This search goes through 13 crystals that contain zinc looking for a formation energy of -1.9644 eV/atom, within 0.0600 eV/atom. We run r2SCAN+rVV10 in the unnamed code on one candidate at a time.

From previous calculations we know the mean nearest-neighbour distance for every candidate. Here they are:

| candidate | mean nearest-neighbour distance (Å) |
|---|---|
| ZnSnAsP (Cc) | 2.4261 |
| Zn2AsBr (R3m) | 2.4223 |
| ZnMoO4 (I4_1/a) | 1.8289 |
| ZnMoN2 (P6_3/mmc) | 2.1265 |
| ZnWO4 (I4_1/a) | 1.8417 |
| Mg2Zn3CdSe5S (P3m1) | 2.4787 |
| Zn4CdSe2S3 (R3m) | 2.3633 |
| ZnSnO2 (P4/nmm) | 2.0532 |
| ZnSnO2 (P4mm) | 2.0445 |
| ZnS (Cmcm) | 2.4180 |
| MgZn2Cd3O6 (P31m) | 2.0115 |
| ZnCuO2 (P4mm) | 1.9450 |
| MgZnSn2O4 (P4mm) | 2.0498 |

For crystals that contain zinc, past results suggest that a higher formation energy usually comes with a larger mean nearest-neighbour distance. We pick candidates with that in mind.

We began with ZnSnAsP, whose formation energy comes out at -0.2547 eV/atom.

To bring the value down to the target, we chose a crystal with a smaller mean nearest-neighbour distance, namely ZnMoO4 at 1.8289 Å. The result is -1.9451 eV/atom.

The target of -1.9644 eV/atom is met by ZnMoO4, at -1.9451 eV/atom, and we stop there after two runs.